**Which pressure gives the wanted band gap for Si (diamond)**

Question: at which pressure does the band gap of Si (diamond) come to 0.64 eV, within 0.01 eV? I answer it with PBE calculations in CP2K. I have no settings other than 0, 1.5, 3, 4.5 and 6 GPa to work with.

I begin with 6 GPa and get 0.56 eV.

Since the first run sat at an extreme setting and gave too low a value, only one direction is left to search. The next run used 4.5 GPa. It gave 0.59 eV.

The last two points, joined by a straight line, put the target near 2.0 GPa. Closest available: 1.5 GPa. It gives 0.64 eV.

This result is within the tolerance, so no further runs are needed.

All runs described above are listed below in the order I made them.

```
pressure (GPa)  band gap (eV)
6                        0.56
4.5                      0.59
1.5                      0.64
```